The aim is to identify which of 16 films that contain gallium has an ionisation energy of 6.396 eV within 0.060 eV. Candidates are calculated one after another with PBE0@PBE in GPAW. The geometries are those obtained from an earlier relaxation with PBE. For each candidate, the band gap obtained in earlier calculations is shown below.

| candidate | crystal structure | film | band gap (eV) |
|---|---|---|---|
| AlGa2As3(100) | Imm2 | 10.2 Å | 2.2 |
| Ga3AlAs4(11-20) | P3m1 | 6.1 Å | 2.2 |
| AlGa2As2P(11-20) | P3m1 | 4.0 Å | 3.2 |
| GaN(110) | zinc blende | 8.0 Å | 3.3 |
| GaInP2(11-20) | R3m | 8.1 Å | 2.7 |
| GaAlSb2(11-20) | P3m1 | 6.6 Å | 1.6 |
| GaAlAs2(100) | C2 | 8.1 Å | 2.4 |
| NaGaSe2(101) | I4/mcm | 9.9 Å | 3.5 |
| Al5GaN6(10-10) | P31m | 9.4 Å | 4.7 |
| BaGa2As2(010) | P2_1/c | 15.2 Å | 1.7 |
| GaAlN2(010) | Cm | 6.3 Å | 4.2 |
| Al3Ga2As5(100) | Imm2 | 6.1 Å | 1.5 |
| GaAs(110) | zinc blende | 8.1 Å | 2.3 |
| AlGa4As5(010) | Cm | 4.1 Å | 3.0 |
| AlGa2P3(100) | Cmc2_1 | 11.6 Å | 3.1 |
| AlGaB2N4(11-20) | P3m1 | 5.8 Å | 4.0 |

The choice of candidates is guided by earlier results for films that contain gallium, in which a larger band gap mostly goes with a higher ionisation energy.

1. A first calculation is made for GaAlN2(010), yielding 7.148 eV.
2. A smaller band gap is sought in the next candidate because the last result lies above the target. This leads to AlGa4As5(010), with 3.0 eV, which gives 6.077 eV.
3. A larger band gap is sought in the next candidate because the last result lies below the target. This leads to NaGaSe2(101), with 3.5 eV, which gives 6.384 eV.

The search ends here, since this crystal reaches the target of 6.396 eV within the tolerance after three runs.